We want the share of Te replaced by Se at which the volume per atom of PbTe (rock salt) reaches 29.06 Å³, within 0.30 Å³, and we find it with PET-OMAD-S calculations in UPET 0.3.1. The runs are limited to 0, 25, 50, 75 and 100 %, and nothing in between.

Our first try is at 0 %, and it comes out at 33.40 Å³. Starting at an end of the range, we get a value that is too high. That leaves one direction to search in. 25 % comes next and gives 32.32 Å³. We're heading the right way and need to go further, so we run 50 % and get 31.12 Å³. A straight line through the last two runs hits the target at about 93 %. The nearest setting we can use is 100 %, and it gives 28.44 Å³. With the target trapped between 50 % and 100 %, we run 75 % next, which gives 29.85 Å³. The results for the neighbouring settings 75 % and 100 % straddle 29.06 Å³, but neither comes within the tolerance. 100 % is the closer of the two and gives 28.44 Å³. Joining the two results with a straight line, we reach 29.06 Å³ at about 89 %.